### A screen of crystals with the Heusler structure for a given lattice parameter a

The question here is which of the 9 crystals with the Heusler structure comes to a lattice parameter a of 6.42 Å, to within 0.02 Å. Calculations are done one candidate at a time, with SevenNet-l3i5 in SevenNet. The mean atomic mass of each candidate is already known and is listed below.

| candidate | mean atomic mass (u) |
|---|---|
| Ta2RuW | 161.7 |
| Cu2PdSn | 88.1 |
| Ni2CuSn | 74.9 |
| InCuPd2 | 97.8 |
| MgNi2Sn | 65.1 |
| Zn2CuAu | 97.8 |
| CrCo2Si | 49.5 |
| Ni2OsSi | 83.9 |
| LiGa2Ni | 51.3 |

The choice was guided by earlier results for crystals with the Heusler structure: where the mean atomic mass is higher, the lattice parameter a is mostly larger as well. The first candidate is Cu2PdSn, with a lattice parameter a of 6.23 Å. As the result falls short of the target, the next candidate has a higher mean atomic mass. InCuPd2 (97.8 u) yields 6.32 Å. Too low. Moving to a higher mean atomic mass, the search takes Ta2RuW, at 161.7 u, which returns 6.42 Å. The result lies within the tolerance, which makes this the crystal being looked for.